Which of 11 crystals that contain zinc has a minimum direct gap of 0.449 eV, within 0.100 eV? To find out, we run PBE calculations in Quantum ESPRESSO, one candidate per run. For the structures, we used ones already relaxed with PBEsol, a separate method from the one used here.

What we have to start with is the mean atomic mass of each one:

```
candidate   structure  mean atomic mass (u)
ZnSiO3           Ibam                 28.29
Zn2SeS         P6_3mc                 60.45
Hf2ZnO5          Cmcm                 62.79
ZnSnPbCl6        P312                 67.11
ZnCdSnO4         Imma                 51.50
Zn3CdTe4           Pm                102.37
ZnSO4             I-4                 26.91
ZnCd2Te2Se       P3m1                104.06
ZnS               R3m                 48.72
CaZnAsI          Pmm2                 76.82
CdZnS2          P-4m2                 60.48
```

Going by earlier results for crystals that contain zinc, those whose mean atomic mass is higher mostly have a minimum direct gap that is smaller. That steers the next pick. Our first calculation is for CaZnAsI, which comes to 1.625 eV. That is too high, so a crystal with a higher mean atomic mass comes next: Zn3CdTe4, with a mean atomic mass of 102.37 u. It gives 1.042 eV. The result exceeds the target, and the search turns to a higher mean atomic mass. The choice is ZnCd2Te2Se, at 104.06 u, which yields 0.439 eV. That matches 0.449 eV, so the search ends here after three runs.